Using PET-OMat-S in UPET 0.3.1, we look for the biaxial strain in the (100) plane that brings the density of NiPtSiGe (Pm) to 10.26 g/cm³, within 0.02 g/cm³. The set of allowed settings is limited to -2, -1, 0, +1 and +2 %.

The search begins with a run at 0 %, which gives 10.17 g/cm³.

We know that stretching a crystal usually lowers its density. With the current value too low, this points to −1 % as the next setting, which gives 10.26 g/cm³. This meets the tolerance, and the search finishes.